Search for a wanted work function among films with (100) faces

Among 12 films with (100) faces, the task is to find one with a work function of 3.851 eV, within 0.030 eV. The work function is calculated with PBE in GPAW 26.7.0, one candidate at a time.

The table below lists the mean nearest-neighbour distance of every candidate, taken from earlier calculations.

| candidate | crystal structure | film | mean nearest-neighbour distance (Å) |
|---|---|---|---|
| MnFe6(100) | C2/m | 4.4 Å | 2.4199 |
| Fe2As(100) | P4/nmm | 3.7 Å | 2.4052 |
| MgMnGe(100) | P4/nmm | 9.7 Å | 2.5657 |
| WMo(100) | Cmmm | 11.1 Å | 2.6841 |
| Rh2SiGe(100) | Pmn2_1 | 6.4 Å | 2.3793 |
| W3Mo2(100) | C2/m | 13.0 Å | 2.6451 |
| Hf3Ge2(100) | P4/mbm | 10.8 Å | 2.7205 |
| TiAl4Cu(100) | P4/nmm | 6.0 Å | 2.5319 |
| Pt2SiGe(100) | Pmn2_1 | 3.7 Å | 2.4706 |
| Co2Cu4Ag(100) | C2/m | 10.5 Å | 2.4733 |
| Rb2PtS2(100) | Immm | 3.7 Å | 2.6256 |
| CoPtGe2(100) | Pmn2_1 | 5.4 Å | 2.3810 |

For films with (100) faces, earlier results indicate that the work function is mostly smaller where the mean nearest-neighbour distance is larger. The choice of candidates follows this trend. Starting with Pt2SiGe(100), the calculated work function is 4.837 eV. Since the value is too high, the next choice is Hf3Ge2(100), with a larger mean nearest-neighbour distance of 2.7205 Å. The result is 3.860 eV. That value is close enough to 3.851 eV, so this crystal is the one sought, found after two runs.